The aim is to find, among 10 crystals that contain germanium, one with a density of 13.602 g/cm³, within 0.300 g/cm³. Candidates are calculated one at a time with PBE in the unnamed plane-wave code. The table lists the mean atomic mass of each candidate, which is already known.

```
candidate           mean atomic mass (u)
Si6Ge (I4/mmm)                     34.45
CrMoGe4 (P4/mmm)                   73.08
SiGe7 (R-3m)                       67.06
Si2Ge3 (P4_2/mnm)                  54.81
PdGe5 (F-43m)                      78.26
TaPt2Ge3 (P-4m2)                  131.50
Ge2F (P6/mmm)                      54.75
Ge4N (P4/mmm)                      60.91
W2Ge (cubic Laves)                146.77
In2GeO3 (P4/mmm)                   58.38
```

Earlier results for crystals that contain germanium show that those with a higher mean atomic mass mostly have a higher density, and this guides the choice.

The search begins with Si2Ge3, which gives 3.655 g/cm³. W2Ge follows, as its mean atomic mass of 146.77 u is higher and the last result was too low. The result is 13.807 g/cm³. The search is complete, since this crystal's result is within the tolerance.